Aim: a crystal among 11 crystals of space group Cm with a minimum optical phonon frequency of 39 cm⁻¹, within 2 cm⁻¹. Method: PET-OMat-S in UPET, one candidate at a time. Earlier calculations give the following bulk modulus for the candidates.

```
candidate    bulk modulus (GPa)
Zn4Pb4SeS7                   43
NiPd2RuSi8                  137
Al6SbAs5                     65
HfVO4                       137
Al2GaAs2P                    69
AlGa2In2P5                   69
Mg2Cd3TeSe4                  42
SiGe3Sn2                     51
Fe2NiPdPt2                  160
In4Ni5Sn                     86
Al3InBi3As                   42
```

I guide the choice by a trend seen in earlier results for crystals of space group Cm: those with a higher bulk modulus mostly have a higher minimum optical phonon frequency. I begin with In4Ni5Sn and obtain a minimum optical phonon frequency of 50 cm⁻¹. The value is above the target. I move to Al6SbAs5, whose bulk modulus is lower (65 GPa), and obtain 54 cm⁻¹. For Al6SbAs5, the value went the wrong way, contrary to the rule of thumb, so the bulk modulus does not decide everything. I go on. Since the result exceeds the target, I choose Mg2Cd3TeSe4, with a lower bulk modulus of 42 GPa. It yields 39 cm⁻¹. This crystal is the one I was looking for, so the search ends here.